Calculations with MEAM, carried out in LAMMPS 22 Jul 2025, were used to determine the biaxial strain in the (11-20) plane at which the volume per atom of AlN (wurtzite) equals 10.360 Å³ within 0.010 Å³. The search is restricted to the computed settings, namely -4.5, -3, -1.5 and 0 %.

Starting at -4.5 %, the value obtained is 10.176 Å³. As stretching a crystal usually gives it more volume, and the value obtained so far was too low, the search continued with -1.5 %. The result was 10.362 Å³. This value lies within the tolerance of the target, and the search stops after two runs.